### The volume per atom of crystals of space group Imm2: selecting a candidate with a desired value

Which of 8 crystals of space group Imm2 has a volume per atom of 26.38 Å³, to within 0.60 Å³? To answer this, the volume per atom is calculated with PBEsol in GPAW 26.7.0 for one candidate at a time. For each candidate, the mean atomic mass is already available and is listed below.

```json
[
  {"candidate": "In3Sb2P", "mean atomic mass (u)": 103},
  {"candidate": "GaAsTeS2", "mean atomic mass (u)": 67},
  {"candidate": "SiGeC", "mean atomic mass (u)": 38},
  {"candidate": "GaIn2SbAs2", "mean atomic mass (u)": 95},
  {"candidate": "Cu2SnTe3", "mean atomic mass (u)": 105},
  {"candidate": "ZrHfRe2W2", "mean atomic mass (u)": 168},
  {"candidate": "SrCaZr2O6", "mean atomic mass (u)": 41},
  {"candidate": "CuRhF8", "mean atomic mass (u)": 32}
]
```

Previous results for crystals of space group Imm2 indicate that the volume per atom is mostly larger where the mean atomic mass is higher. This relation informs the selection. The search begins with CuRhF8, whose volume per atom is calculated to be 12.93 Å³. To raise the result, the search moves to a higher mean atomic mass, selecting Cu2SnTe3 (105 u). The value obtained is 27.92 Å³. The last two results, joined by a straight line, point to a mean atomic mass of about 98 u. This is best matched among the remaining candidates by GaIn2SbAs2 (95 u), for which the value is 28.26 Å³. With GaIn2SbAs2, the result moves away from the target, in contrast to what the rule of thumb suggests. Since the mean atomic mass is clearly not decisive by itself, the search is continued. Since the value exceeds the target, the next candidate should have a lower mean atomic mass. The choice falls on GaAsTeS2 (67 u), which gives 26.34 Å³. The result matches the target of 26.38 Å³, so this crystal is the one sought.